Searching crystals of space group Imm2 for a target lattice thermal conductivity at 300 K

Which of 14 crystals of space group Imm2 reaches a lattice thermal conductivity at 300 K of 11 W/(m K), within 2 W/(m K)? We answer by computing candidates in turn with PET-MAD-S 1.6 in UPET. Earlier calculations give the transverse speed of sound of each candidate, as listed below.

```
candidate    transverse speed of sound (km/s)
Cu2GeTe3                                1.939
Ga2In3N5                                3.291
Al2Ga2InAs5                             2.784
Ga2In3P5                                2.881
Al3Sb2As                                2.791
Al2Ga2InN5                              4.373
In5Sb2As3                               2.012
GaIn2P3                                 2.832
In3Sb2As                                1.952
Ga5As4P                                 2.878
Al5Sb2As3                               2.962
Al3AsP2                                 3.986
Al2GaP3                                 4.049
In5As4P                                 2.150
```

Previous results on crystals of space group Imm2 indicate that the lattice thermal conductivity at 300 K is mostly higher where the transverse speed of sound is higher. The search relies on this trend.

We start with Al3AsP2, which gives 53 W/(m K). Since the value is above the target, we try In5As4P, with a lower transverse speed of sound of 2.150 km/s. This gives 22 W/(m K). This exceeds the target. The next candidate has a lower transverse speed of sound. We choose Cu2GeTe3, with 1.939 km/s, which yields 8 W/(m K). By a linear estimate, the target corresponds to a transverse speed of sound of about 1.984 km/s. In5Sb2As3, at 2.012 km/s, is the nearest remaining choice. It yields 10 W/(m K). This lies within the tolerance, so this crystal is the one looked for.